**HgTe (wurtzite): maximum zone-centre phonon frequency without LO shift as a function of biaxial strain in the (11-20) plane**

This entry seeks the biaxial strain in the (11-20) plane at which HgTe (wurtzite) has a maximum zone-centre phonon frequency without LO shift of 144.7 cm⁻¹. A deviation of 0.5 cm⁻¹ is accepted. The runs use LDA in VASP 6.6.1. Runs are available only at the following settings: -1.5, -0.75, 0, +0.75 and +1.5 %.

At 0 % the result is 142.2 cm⁻¹. This is too low. One run does not show which way to go. A second run at +1.5 % gives 137.1 cm⁻¹. A straight line through the last two runs reaches the target at about −0.74 %. The nearest available setting is −0.75 %. It gives 144.4 cm⁻¹. The result matches the target of 144.7 cm⁻¹ within the tolerance. The search stops after three runs.